Searching crystals of space group P3m1 for a given band gap

We search 9 crystals of space group P3m1 for a band gap of 2.18 eV, within 0.07 eV, calculating one candidate after another with G0W0@PBE in ABINIT 10.8.3. We used structures already relaxed with PBEsol and did not relax them again. Listed below is the known mean atomic mass for each of the candidates.

```
candidate   mean atomic mass (u)
Ag2ICl                     94.52
ScAlGaN3                   30.61
YScGaN3                    40.93
AlGa2AsP2                  50.55
YScO3                      36.37
YScN2                      40.47
CaHfS3                     62.95
LiAg2BrCl2                 62.25
RbAu3PI                   139.04
```

The choice follows a trend seen for crystals of space group P3m1. Earlier results show that a higher mean atomic mass mostly comes with a smaller band gap. First up is Ag2ICl, which gives 2.01 eV. Since that is too low, we choose CaHfS3, with a lower mean atomic mass of 62.95 u, and obtain 2.20 eV. This is the crystal we were after, found after two runs.